**A hunt through crystals that contain sulfur for a given mean nearest-neighbour distance**

This search runs through 10 crystals that contain sulfur, one BLYP+D3 calculation in SIESTA at a time, until a mean nearest-neighbour distance of 2.431 Å, within 0.010 Å, turns up. Below, each candidate appears with its known mean atomic mass.

<table>
<tr><th>candidate</th><th>mean atomic mass (u)</th></tr>
<tr><td>Cd6TeS5 (Cm)</td><td>80</td></tr>
<tr><td>MgZn5S6 (P3m1)</td><td>45</td></tr>
<tr><td>ZnS (P6_3mc)</td><td>49</td></tr>
<tr><td>Mg3ZnSO3 (Amm2)</td><td>27</td></tr>
<tr><td>Cd6SeS5 (Cm)</td><td>76</td></tr>
<tr><td>Zn6Cd2TeSeS6 (Pm)</td><td>64</td></tr>
<tr><td>AlInCu2S4 (I-4)</td><td>50</td></tr>
<tr><td>Mg3ZnS2O2 (Cmmm)</td><td>29</td></tr>
<tr><td>Zn3CdSeS3 (Cm)</td><td>60</td></tr>
<tr><td>Zn3CdTeS3 (R3m)</td><td>67</td></tr>
</table>

Among crystals that contain sulfur, a higher mean atomic mass mostly goes with a larger mean nearest-neighbour distance, according to earlier results. The search uses this to pick its next candidate.

The search starts with ZnS. Its mean nearest-neighbour distance is 2.336 Å.

The result falls short. The next candidate, Zn6Cd2TeSeS6, has a higher mean atomic mass of 64 u and yields 2.410 Å.

A linear estimate from the last two results points to a mean atomic mass near 68 u. The closest candidate left is Zn3CdTeS3, at 67 u, which yields 2.425 Å.

With that, the search finds its crystal and ends.